### Finding the pressure that gives Sr2ZrHfO6 (P4/mmm) its target volume per atom

We want the pressure at which the volume per atom of Sr2ZrHfO6 (P4/mmm) comes to 14.1 Å³, give or take 0.1 Å³, and we are finding it with SevenNet-l3i5 in SevenNet 0.13.0. Runs are only possible at 0, 2.5, 5 and 10 GPa.

Starting from 0 GPa, we get 14.5 Å³. Our current value is too high, and pressure lowers the volume per atom. That tells us which side to search, so the next setting was 5 GPa, giving 14.1 Å³. We are now within the tolerance of the target, so no further runs are needed. In total the search took two runs.